A search was undertaken among 12 crystals that contain silicon for an elastic constant C13 of 120 GPa, within 4 GPa. Candidates are treated individually, with SevenNet-l3i5 in SevenNet. For each candidate, the volume per atom has been determined in earlier calculations. These values are as follows.

```
candidate,structure,volume per atom (Å³)
Si14GeSn,P-4m2,21.39
GdNiRuSi2,I-4m2,16.13
SiGeSn2O6,R3,14.91
Si2Ge3Sn,P3m1,24.17
Si2Ge3Pb,I-4m2,25.31
ZrCo6Si3Ge3,P-6m2,12.65
ZrHfSiN3,P3m1,10.61
SiCO4,I4_1md,9.77
CoNiW2Si2,R-3m,14.64
Si3Sn4C,P3m1,25.05
Ca6SiSnO2,P4/mmm,21.89
Gd2MnFeSi2,P-4m2,18.29
```

The choice among the candidates draws on earlier results for crystals that contain silicon, in which those with a larger volume per atom mostly have a lower elastic constant C13.

The first candidate is Si2Ge3Pb, whose elastic constant C13 comes out as 54 GPa.

The result lies below the target. Accordingly, Gd2MnFeSi2 was selected, whose volume per atom of 18.29 Å³ is smaller. Its calculation yielded 80 GPa.

The last result is too low, so a crystal with a smaller volume per atom was taken next: SiGeSn2O6, with a volume per atom of 14.91 Å³. It gave 4 GPa.

Contrary to the guiding tendency, SiGeSn2O6 led away from the target, which suggests that factors other than volume per atom play a part. Further candidates are examined below. Since the value falls short of the target, the next candidate was chosen with a smaller volume per atom. This is SiCO4, at 9.77 Å³, and the result was 141 GPa.

From a linear estimate through the last two points, a volume per atom of about 10.56 Å³ is expected to meet the target. ZrHfSiN3, with 10.61 Å³, lies closest, and it gave 173 GPa.

The result for ZrHfSiN3 did not follow the rule of thumb and moved away from the target. The volume per atom is therefore not the sole determinant, and the search continues. Since the value exceeds the target, the next candidate was chosen with a larger volume per atom. This is CoNiW2Si2, at 14.64 Å³, and the result was 120 GPa.

The result matches the target of 120 GPa, so this is the crystal that was looked for.